**Finding the biaxial strain in the (001) plane that gives MnAlInNi (P4/mmm) a chosen maximum atomic spin moment**

Problem: find the biaxial strain in the (001) plane for which the calculated maximum atomic spin moment of MnAlInNi (P4/mmm) lies within 0.008 μB of 2.896 μB. Method: PBE, in Quantum ESPRESSO. Only the following settings are available for runs: 0, +1, +2 and +3 %.

The first run, at 0 %, gives 2.781 μB. An initial calculation at the limit of the range gave a value below the target. Only settings in one direction are therefore left, and +1 % follows with 2.846 μB. Drawing a straight line through the last two results, we expect the target near +1.8 %. We run at +2 %, the closest setting available, and obtain 2.898 μB. The result at +2 %, 2.898 μB, is close enough to 2.896 μB, and we stop after three runs.

The runs discussed so far are summarised below, in the sequence in which they were performed.

| strain (%) | max. spin moment of an atom (μB) |
|---|---|
| 0 | 2.781 |
| 1 | 2.846 |
| 2 | 2.898 |